### Selecting one of the crystals that contain sulfur by its density

The density of 13 crystals that contain sulfur is not yet known. One with 7.67 g/cm³, within 0.20 g/cm³, is wanted. They are calculated one at a time with r2SCAN in the unnamed code.

For all candidates the mean atomic mass is known in advance.

```
candidate   structure  mean atomic mass (u)
Pb2SeS           P2/m                   131
BaCaSO           Cmcm                    56
Li3PS4          I-42m                    23
GeSn3S8            C2                    57
Zn2SeS          I-42d                    60
NaCuH2S2           C2                    25
CuSiSN         P6_3mc                    34
In2S3             R-3                    65
InAgSeS          R-3m                    83
SnPb4Te2S3       I4mm                   130
CsCuMoS4        F-43m                    60
PbSbS2Br         C2/m                    95
Pb2TeS           Pmmm                   144
```

Among crystals that contain sulfur, those with a higher mean atomic mass mostly have a higher density. Earlier results show this. The search uses it.

The search starts with Li3PS4, whose density is 1.91 g/cm³. Since this falls short of the target, the search moves to a higher mean atomic mass. Pb2SeS has 131 u and gives 7.78 g/cm³. This crystal matches the target. The search ends after two runs.